## A search over the biaxial strain in the (111) plane for a target density in CdS (zinc blende)

The question here is at which biaxial strain in the (111) plane the density of CdS (zinc blende) reaches 4.876 g/cm³, within 0.006 g/cm³. Calculations with PBEsol in VASP answer it. One thing to be aware of is that the setting cannot be varied freely. Runs are possible at -0.75, 0, +0.75 and +1.5 % and at no other values.

At 0 %, the starting point, the result is 4.836 g/cm³. The current result is too low, and stretching a crystal usually lowers its density. Putting those two together, the next setting to try was −0.75 %. It gave 4.875 g/cm³. That is within the tolerance, so the search stops here.